We screen 15 point defects in crystals that contain mercury for a change in volume per atom of 8.53 %, within 0.40 %, calculating one candidate after another with r2SCAN in the unnamed plane-wave code. The table lists the distance to the site's neighbours of the candidates, taken from earlier calculations.

```
candidate,crystal structure,defect,mean distance to neighbours (Å)
HgTe,zinc blende,25% I,3.17
Cd3Hg2S5,R3m,20% Bi,2.91
HgReO3,cubic perovskite,"Ga-doped, cell of 40 atoms",1.98
ZnHg3Se2S2,Pmm2,"P-doped, cell of 32 atoms",2.44
Ag2HgSiTe2Se2,C2,"Al-doped, cell of 32 atoms",2.60
ZnCd2Hg3Te3S3,Cm,"Se-doped, cell of 36 atoms",2.44
MgHgS2,Cm,"Au-doped, cell of 32 atoms",2.53
Cd2Hg2Te3Se,R3m,"In-doped, cell of 32 atoms",2.84
CaHgGeSe3,P-6,"Al-doped, cell of 36 atoms",2.29
Hg3S2Cl2,I2_13,"Se-doped, cell of 28 atoms",2.53
ZnCd3Hg2Te6,P3m1,25% In,2.92
LiHg3,P6_3/mmc,"16.7% Mg, +1.2% biaxial strain in the (0001) plane",3.12
ZnHg2Te3,Cm,"As-doped, cell of 24 atoms",2.54
Ca2CdHgS4,P3m1,"As-doped, cell of 32 atoms",2.73
Cd5HgSe5S,R3,"P-doped, cell of 48 atoms",2.50
```

For point defects in crystals that contain mercury, earlier results show distances to the site's neighbours and changes in volume per atom rising together in most cases, and the choice of candidates follows this.

First, Al-doped Ag2HgSiTe2Se2 is calculated: -0.30 %. Since the value falls short of the target, HgTe with 25% I follows, with a larger distance to the site's neighbours (3.17 Å) and a result of 8.42 %. This lies within tolerance, so this crystal is the one sought.